To find the biaxial strain in the (0001) plane that brings the density of Ge7C (P3m1) to 5.30 g/cm³ (within 0.01 g/cm³), a series of r2SCAN calculations was run in VASP 6.6.1. Only the following settings can be checked: -1.6, -0.8, 0, +0.8 and +1.6 %.

The first run, at -0.8 %, gives 5.45 g/cm³.
Current result: too high. It is known that stretching a crystal usually lowers its density. That points to 0 %, which gives 5.37 g/cm³.
The next setting comes from a straight line through the last two runs, which hits the target at roughly +0.70 %. Nearest available is +0.8 %, with 5.30 g/cm³.
That meets the target: at +0.8 %, the result is 5.30 g/cm³, after three runs in total.